We search 14 crystals that contain vanadium for a maximum zone-centre phonon frequency without LO shift of 741 cm⁻¹, within 20 cm⁻¹, and calculate the maximum zone-centre phonon frequency without LO shift for one candidate at a time with MACE-MPA-0 in MACE 0.3.16.

Earlier calculations supply the mean nearest-neighbour distance for all candidates, and I list them here.

| candidate | structure | mean nearest-neighbour distance (Å) |
|---|---|---|
| V6FeGe | Pm-3 | 2.319 |
| VCo3Ni2SiGe2 | Pm | 2.335 |
| V3WO8 | Cmmm | 1.957 |
| TiNb4VN6 | P3m1 | 2.151 |
| TaVSiC | R3m | 2.223 |
| MgV4Mn3O12 | Im-3 | 1.995 |
| VRuN2 | P-6m2 | 2.085 |
| ZrV2N3 | C2/m | 2.028 |
| La2VCrO6 | R-3 | 2.092 |
| NbVS4 | Cmmm | 2.357 |
| Hf2Ti2VN5 | I4/mmm | 2.080 |
| HfTiV2O8 | C222 | 1.947 |
| NbV | CsCl type | 2.733 |
| HfVO4 | R-3m | 2.087 |

The choice follows a trend from earlier results. In crystals that contain vanadium, the maximum zone-centre phonon frequency without LO shift is mostly lower when the mean nearest-neighbour distance is larger. Our first calculation treats NbVS4 and gives a maximum zone-centre phonon frequency without LO shift of 350 cm⁻¹. To raise the result, we look for a crystal with a smaller mean nearest-neighbour distance. V3WO8, at 1.957 Å, gives 740 cm⁻¹. The search stops here, after two runs, because this crystal meets the target closely enough.